**Searching crystals that contain oxygen for a given mean nearest-neighbour distance**

The search covers 11 crystals that contain oxygen. Target: a mean nearest-neighbour distance of 2.2078 Å, within 0.0200 Å. Each candidate is calculated in turn, with MS2 in GPAW. The mean atomic mass of all candidates is already at hand:

```
candidate                  mean atomic mass (u)
BaSrTi2O6 (Fm-3m)                          41.7
BaTiO3 (cubic perovskite)                  46.6
NiO (rock salt)                            37.3
SrTiO3 (cubic perovskite)                  36.7
KNbO3 (R3m)                                36.0
SrSnO3 (cubic perovskite)                  50.9
KClO3 (R3m)                                24.5
CaTiO3 (cubic perovskite)                  27.2
TiSiO4 (F-43m)                             23.3
LiO (zinc blende)                          11.5
Ca3PbO (Pm-3m)                             68.7
```

For crystals that contain oxygen, mean atomic mass and mean nearest-neighbour distance tend to rise together. Earlier results show a higher mean atomic mass mostly paired with a larger mean nearest-neighbour distance. This steers the choice. The search starts with BaSrTi2O6. The result is 2.1438 Å. Too low. BaTiO3, with a higher mean atomic mass of 46.6 u, comes next. It yields 2.1658 Å. By a linear estimate, the target lies near a mean atomic mass of 56.0 u. The next candidate is SrSnO3 (50.9 u), the closest left. It gives 2.1985 Å. This is the crystal sought. The search ends after three runs.